We are looking for a Debye temperature of 437 K, within 7 K, among 10 crystals of space group Pmm2 that contain nitrogen. The Debye temperature is calculated for one crystal at a time, with PBEsol in the unnamed code. We start from the volume per atom of the candidates, which earlier calculations provide:

| candidate | volume per atom (Å³) |
|---|---|
| NbMoN2 | 10.3 |
| HfTa2NbN4 | 10.9 |
| Ta2NbVN4 | 10.1 |
| TaMoN2 | 10.3 |
| NbVCN | 9.8 |
| TiNb3N4 | 10.2 |
| ZrHfTi2N4 | 10.5 |
| VMoN2 | 9.1 |
| WMoSiN | 12.6 |
| TiTa2NbN4 | 10.4 |

Earlier results for crystals of space group Pmm2 that contain nitrogen show that those with a larger volume per atom mostly have a lower Debye temperature. We use this to guide the choice.

Starting with TiTa2NbN4, we get 668 K. That's above the target. Next is WMoSiN, whose volume per atom is larger at 12.6 Å³, and it gives 440 K. This crystal meets the target, and we have found it after two runs.